Screening crystals that contain indium by longitudinal speed of sound

To find which of 14 crystals that contain indium has a longitudinal speed of sound of 5.756 km/s, within 0.100 km/s, we run MACE-MPA-0 calculations in MACE on one candidate at a time. Earlier calculations give the mean nearest-neighbour distance of each candidate:

```
candidate    structure  mean nearest-neighbour distance (Å)
InNi3Bi          P-6m2                                2.542
Ga3In5Au4        P-43m                                2.810
Sr2TaInO6       P4/mmm                                2.170
AlGaInSb2As         C2                                2.602
TmInAu2        Heusler                                3.010
LuInCu2O4        P-3m1                                1.946
Sc3InFe2S8        R-3m                                2.412
YSc3In2N6         Pmmm                                2.305
Lu2GaInO6        P-6m2                                2.069
InAgO           P4/mmm                                2.308
Ti2In         P6_3/mmc                                2.776
ZrZn2In         P4/mmm                                2.956
InSe              Pnnm                                2.665
AlInCdO4           R3m                                2.017
```

Earlier results show a rule for crystals that contain indium: if the mean nearest-neighbour distance is larger, the longitudinal speed of sound is mostly lower. The choice follows this rule.

We start with Lu2GaInO6. Its longitudinal speed of sound comes out as 5.561 km/s. That is too low, so the next crystal should have a smaller mean nearest-neighbour distance: AlInCdO4, with 2.017 Å. It gives 5.796 km/s. That matches 5.756 km/s closely enough, and we have found our crystal.